At which biaxial strain in the (001) plane does the mean nearest-neighbour distance of Cu2WS4 (P-42m) reach 2.2680 Å, within 0.0008 Å? Calculations with rev-vdW-DF2 in CP2K 2026.2 answer this. The choice of setting is restricted to -3, -1.5, 0, +1.5 and +3 %.

The first run, at 0 %, gives 2.2723 Å. Because stretching a crystal usually moves its atoms apart, a value that is too high calls for a move to -1.5 %. That setting gives 2.2684 Å. The target 2.2680 Å is met within the tolerance, which ends the search after two runs.